Candidates: 11 crystals that contain lutetium. Wanted: a band gap of 1.7 eV, tolerance 0.2 eV. The band gap is computed candidate by candidate with PBEsol in VASP.

Known mean nearest-neighbour distances from earlier calculations, listed by candidate:

```
candidate	mean nearest-neighbour distance (Å)
LuYSiGeO7 (P1)	1.78
LuBi2IO4 (P4/mmm)	2.41
LuAlO3 (P-3m1)	2.06
Lu3AsSe3 (R3m)	2.76
LuInAg2 (Heusler)	2.94
LuScO3 (P2_1/m)	2.08
Lu3Si2F (P-4m2)	2.51
LuYZr2Hf4 (Pmm2)	3.12
LuBSe3 (R-3c)	2.12
CaLu2FeO6 (R-3)	1.98
Lu2Se3 (R-3c)	2.75
```

The search relies on earlier results for crystals that contain lutetium. In these, the band gap is mostly smaller where the mean nearest-neighbour distance is larger.

Starting candidate: LuBi2IO4, with 1.4 eV. The result is below the target. LuBSe3 has a smaller mean nearest-neighbour distance (2.12 Å) and is tried next. It gives 1.6 eV. The target was 1.7 eV. This crystal meets it. No further candidates are needed.